Target: a density of 8.996 g/cm³, within 0.300 g/cm³, among 12 crystals that contain mercury. Candidates are calculated one at a time with PBEsol in GPAW.

Candidates and their known mean atomic mass:

```
candidate	structure	mean atomic mass (u)
HgTe	P3_121	164
Zn3HgTe3S	P3m1	101
CdHg3TeS3	Pmm2	117
HgPbS2	R-3m	118
HgGeB2C	Pmn2_1	61
In2HgSe4	I-4	107
BeHg3S4	P-43m	92
Rb4HgP2	R-3m	86
Ag2HgI4	P-42m	132
Mg5HgSe5S	Cm	62
Hg3Sb2	P-3m1	169
Ag2HgSi	F-43m	111
```

For crystals that contain mercury, earlier results indicate that mean atomic masses and densities mostly rise together. Candidates are chosen accordingly.

Starting with HgGeB2C, the calculation gives 7.037 g/cm³.

Below target. BeHg3S4, whose mean atomic mass is higher at 92 u, gives 6.929 g/cm³.

For BeHg3S4 the result moved the wrong way. This shows that mean atomic mass alone does not determine the outcome. The search continues. To bring the value up toward the target, we take HgPbS2, with a higher mean atomic mass of 118 u. Its result is 8.570 g/cm³.

By a linear estimate from the last two results, the target lies at about 125 u in mean atomic mass. Next is Ag2HgI4 (132 u): 6.010 g/cm³.

The result for Ag2HgI4 moved away from the target, against the rule of thumb. Mean atomic mass is not all that counts. The search continues. Since the value is below the target, a crystal with a higher mean atomic mass comes next. Hg3Sb2, whose mean atomic mass is 169 u, yields 10.573 g/cm³.

The last two results, joined by a straight line, place the target near a mean atomic mass of 156 u. HgTe, with 164 u, is closest of those left. Result: 9.149 g/cm³.

This crystal satisfies the search for 8.996 g/cm³. Total: six runs.